# Searching point defects in crystals that contain platinum for a target defect formation energy

Calculations with MACE-MPA-0+D3(BJ) in MACE 0.3.16, made for one candidate at a time, are to find which of 10 point defects in crystals that contain platinum has a defect formation energy of 3.10 eV, within 0.10 eV. Earlier calculations give the outward shift of the neighbours of each candidate, as listed below.

```
candidate	crystal structure	defect	mean outward shift of neighbours (Å)
PtSnS4	P3m1	Pt vacancy, cell of 23 atoms	-0.19
HfPtS4	C2/m	Hf vacancy, cell of 35 atoms	-0.37
HfPtSnSe6	P3m1	Hf vacancy, cell of 35 atoms	-0.06
Ti2Pt2SiGe	R3m	Si vacancy, cell of 23 atoms	0.03
TiPtSn	half-Heusler	Ti vacancy, cell of 23 atoms	0.11
PtO2	Pnnm	Pt vacancy, cell of 23 atoms	0.00
TiPtSi	Pnma	Ti vacancy, cell of 23 atoms	-0.03
HfPtSi	half-Heusler	Si vacancy, cell of 23 atoms	0.04
PtSnSe2S2	P2/m	Sn vacancy, cell of 23 atoms	-0.04
Pt2SnSe3S3	P3m1	Pt vacancy (next to 6 S), cell of 35 atoms	0.12
```

Since earlier results for point defects in crystals that contain platinum mostly pair a larger outward shift of the neighbours with a lower defect formation energy, the candidates are chosen accordingly.

For the Si vacancy in Ti2Pt2SiGe, the first candidate, the calculated defect formation energy is 3.58 eV.

To bring the value down, a crystal with a larger outward shift of the neighbours is needed. The Ti vacancy in TiPtSn, with 0.11 Å, gives 3.05 eV.

This crystal meets the target, and the search ends after two runs.